## Target uniaxial stress for BaSrTi2O6 (Amm2): scan of strain along [100] under uniaxial stress

The uniaxial stress of BaSrTi2O6 (Amm2) is to reach 2.13 GPa within 0.20 GPa. The strain along [100] under uniaxial stress needed is found by calculations with PET-MAD-S 1.6 in UPET. The available settings are limited to -1, -0.5, +0.5 and +1 %.

Starting at +0.5 %, the result is 1.12 GPa. +1 % comes next, because the value is too low and more stretching needs more tensile stress. It yields 2.25 GPa. That matches 2.13 GPa within tolerance, and the search stops here, after two runs. Interpolation between runs puts exactly 2.13 GPa at about +0.947 %.